The question was at which pressure the lattice parameter c of TiSi2 (Fddd) reached 8.4999 Å, within 0.0080 Å. We answered it with r2SCAN calculations in VASP. The answer had to come from runs at 0, 3, 6 and 9 GPa. Those were the only settings allowed.

At 0 GPa, the first run gave 8.5182 Å. So far the result was too high. It is known that pressure usually shortens the lattice parameters. That pointed to 6 GPa as the next setting. The run gave 8.4367 Å. One result at 0 GPa was on one side and one at 6 GPa on the other. We ran at 3 GPa, between them, and got 8.4760 Å. The target of 8.4999 Å fell between the results for 0 GPa and 3 GPa. These were neighbours among the settings. Neither came within the tolerance. The search found no setting. The nearest result was 8.5182 Å, for 0 GPa. A linear estimate put the target at about 1.3 GPa.